Using LAK in VASP, the ionisation energy was computed candidate by candidate to find, among 10 films that contain tin, one at 7.9 eV within 0.1 eV. All calculations used structures previously relaxed with r2SCAN. For each candidate, the band gap had been obtained in earlier calculations. These values are shown below.

```
candidate,crystal structure,film,band gap (eV)
Ge2SnO6(001),C2/c,10.6 Å,1.9
GeSnTeSe(11-20),R3m,4.2 Å,1.1
SnSe(001),rock salt,12.0 Å,1.1
SnSeS(110),Imma,10.6 Å,1.0
PtSnSe(001),P2_13,12.7 Å,0.7
SnPbTe2(110),P4/mmm,6.4 Å,0.9
Sn4PbTe4Se(100),I4/mmm,8.8 Å,0.6
SnPbTeSe(100),P4/nmm,8.8 Å,0.8
Si2Ge3Sn(010),Imm2,"6.1 Å, H-capped",1.4
HfSnO4(110),I4_1md,9.6 Å,3.1
```

Previous results on films that contain tin showed the band gap and the ionisation energy mostly rising together, those with a larger band gap having a higher ionisation energy. This guided the search. The first candidate was SnSeS(110), with a calculated ionisation energy of 6.1 eV. As the result was too low, Ge2SnO6(001) followed, with a larger band gap of 1.9 eV. It gave 7.5 eV. To raise the result, we selected HfSnO4(110), whose band gap of 3.1 eV was larger, and obtained 8.2 eV. The interval from 1.9 eV to 3.1 eV in band gap was indicated by the results and the search rule as the location of the wanted crystal. No untried candidate lay within it, so the search was closed. The closest computed value was that of HfSnO4(110), 8.2 eV.